This section searches 14 point defects in crystals that contain gallium for one with a maximum gap near the Fermi level of 3.4 eV, within 0.1 eV, calculating one candidate at a time with r2SCAN in the unnamed plane-wave code.

For each candidate, earlier calculations provide the distance to the site's neighbours:

```
candidate   crystal structure                             defect  mean distance to neighbours (Å)
ZnGa2S4                 P-42m         Cd-doped, cell of 28 atoms                           2.5055
AlGa3O6                    R3         Zn-doped, cell of 40 atoms                           2.0633
InGaZnO4                  R3m         Hf-doped, cell of 49 atoms                           2.1131
GaIn3P4                  Amm2                           12.5% Se                           2.6622
ScGaSiGeO7                 P1          B-doped, cell of 44 atoms                           1.4782
Ga2Ag2Te3S                 C2          P-doped, cell of 32 atoms                           2.4062
ScAlGa2O6                  R3         Sn-doped, cell of 40 atoms                           2.1316
GaB5As6                    Cm         Ge-doped, cell of 36 atoms                           2.0876
GaAlP2                    R3m         Cd-doped, cell of 28 atoms                           2.5328
Ga3InSe4                    –  Zn-doped, sheet, cell of 32 atoms                           2.4525
Ga2Se3                     Cc         Cd-doped, cell of 50 atoms                           2.6372
Ga2SbAs                  Pmm2                           8.33% Sn                           2.6079
Ga4SnSb2Te              I-42m         Cl-doped, cell of 32 atoms                           2.8080
LuGaO3                 P6_3cm         Ti-doped, cell of 30 atoms                           2.1688
```

Earlier results for point defects in crystals that contain gallium show that those with a larger distance to the site's neighbours mostly have a smaller maximum gap near the Fermi level. This guides the choice of candidates.

First comes Hf-doped InGaZnO4, whose maximum gap near the Fermi level comes out as 1.8 eV. This is too low, so a crystal with a smaller distance to the site's neighbours comes next: B-doped ScGaSiGeO7, whose distance to the site's neighbours is 1.4782 Å. It gives 3.4 eV. That is close enough to 3.4 eV, so the search stops after two runs.